The aim is to identify which of 15 crystals that contain tin has a volume per atom of 22.75 Å³, to within 0.30 Å³. The volume per atom is calculated with PBE+D3(BJ) in VASP, one candidate at a time.

The table below gives the mean atomic mass of the candidates, known before the search begins.

```
candidate      structure  mean atomic mass (u)
SnPI                P3m1                  92.2
W3SnSe5S3           P3m1                  96.8
Zr3SnSe6S2            Pm                  77.5
Pt4Sn4Te7SeS8       P3m1                 103.5
Zr2PtSnS8           C2/m                  62.7
VSnTe4             P-3m1                 113.3
ReSnSe2S2          P-6m2                  87.8
W3SnSe2S6             Pm                  85.0
TaSn2SeS5           P3m1                  73.1
VSnPbC              Pmm2                  97.2
SnPN3               Amm2                  38.3
MoSnTe2Se2          P3m1                 104.6
NbWSn2S8            Pmm2                  64.2
PtSnSe3S            P3m1                  97.1
ZrSn2Te3Se3         P3m1                 105.4
```

For crystals that contain tin, previous results suggest that the mean atomic mass and the volume per atom tend to rise together: those with a higher mean atomic mass mostly have a larger volume per atom. This serves as a guide in the present search.

1. The calculation for PtSnSe3S, taken first, gives 21.89 Å³.
2. The result is below the target, which points to a crystal with a higher mean atomic mass. For Pt4Sn4Te7SeS8, with a mean atomic mass of 103.5 u, the value obtained is 22.73 Å³.

This crystal is therefore the one that was sought, and the search ends after two runs.